To find the biaxial strain in the (001) plane that brings the band gap of TlAgI2 (I4/mcm) to 1.267 eV (within 0.006 eV), I ran a series of PBEsol calculations with VASP 6.6.1. You can't pick an arbitrary value here. Runs are possible only at -1, -0.5, 0, +0.5 and +1 %.

Starting at +1 %, the run gives 1.183 eV. The first run already used the setting at the end of the range, and the value came out too low. That leaves only the settings on one side to try, so the next run was 0 %. It gave 1.230 eV. Drawing a straight line through the last two points puts the target near -0.79 %. The closest setting I can use is -1 %, and it gives 1.284 eV. A linear estimate from the last two runs says about -0.69 %. So the next run is at -0.5 %, the nearest available, giving 1.255 eV. So the search finishes without a setting that works. The target 1.267 eV lies between the values for the adjacent settings -1 % and -0.5 %, and neither is within tolerance. -0.5 % is the nearer of the two at 1.255 eV. Drawing a straight line between them gives an estimate of about -0.71 %.